Among 10 crystals of 5 elements, a crystal with an effective electron mass of 0.334 mₑ, within 0.010 mₑ, is sought. Calculations with PBE in CP2K 2026.2 are carried out for one candidate after another. For each candidate, the band gap had already been calculated. These values are collected in the table below.

| candidate | band gap (eV) |
|---|---|
| YScAlBiO6 (R3) | 2.490 |
| GaInSiGeO7 (P1) | 2.450 |
| HfTiW2N4O4 (Cm) | 1.119 |
| KLaHfTiO6 (F-43m) | 2.242 |
| ScZnCdCuS4 (I-4) | 1.444 |
| SrCa2Zr2Nb2O12 (R-3m) | 2.135 |
| SrMgNb2Pb2O9 (P-3m1) | 2.752 |
| NaLaHfTiO6 (F-43m) | 2.297 |
| KLaTaInO6 (P4mm) | 1.805 |
| KLaTaBiO6 (P4mm) | 1.650 |

Earlier results for crystals of 5 elements show that those with a larger band gap mostly have a larger effective electron mass. This was used to guide the choice of candidates. The first candidate is KLaTaBiO6, and its effective electron mass comes out as 0.371 mₑ. Since the value is too high, a candidate with a smaller band gap is chosen. ScZnCdCuS4 (1.444 eV) gives 0.331 mₑ. The target 0.334 mₑ is thereby met, so this crystal was taken as the one looked for.